# Tuning the band gap of H2C5S2BrN2 (P2_1/c) by pressure

At which pressure does the band gap of H2C5S2BrN2 (P2_1/c) reach 2.698 eV, within 0.020 eV? Calculations with DD-RSH-CAM in VASP answer the question. Before these calculations, the structures were relaxed with a different method, r2SCAN+D3(BJ). Calculations are available only at 0, 1, 2, 3 and 4 GPa.

The calculation at 0 GPa, the first in the series, gives 2.823 eV. The search began at the end of the range of settings, where the result came out too high. This leaves settings on one side only. With 1 GPa the calculation gives 2.708 eV. The target is reached within the tolerance, and the search finishes here.